# Picking out one of the crystals of three elements with a given Young's modulus

Among 10 crystals of three elements, which one has a Young's modulus of 206.2 GPa, within 7.0 GPa? We calculate the Young's modulus one candidate at a time with SevenNet-l3i5+D3(BJ) in SevenNet. Here is the mean nearest-neighbour distance for each candidate, taken from earlier calculations:

| candidate | structure | mean nearest-neighbour distance (Å) |
|---|---|---|
| Ge5SnN8 | I-4 | 1.861 |
| Mg2GeO4 | P-3m1 | 1.859 |
| Sr2I3Br | P3m1 | 3.201 |
| Mo4SeS7 | P3m1 | 2.414 |
| ScNbCl8 | P2 | 2.357 |
| Ti2Si3C5 | R3m | 1.914 |
| SrMg3O4 | Pm-3m | 2.283 |
| Rb3Cr2Cl9 | P6_3/mmc | 2.566 |
| HfTiI8 | P2 | 2.710 |
| In2TeSe | P6_3mc | 2.761 |

Among earlier results for crystals of three elements, those with a larger mean nearest-neighbour distance mostly have a lower Young's modulus, so that is what guides the choice here.

1. First up is In2TeSe, which gives 27.0 GPa.
2. We're below the target, so we pick Ge5SnN8, whose mean nearest-neighbour distance of 1.861 Å is smaller. That gives 211.1 GPa.

So this is the crystal we were looking for.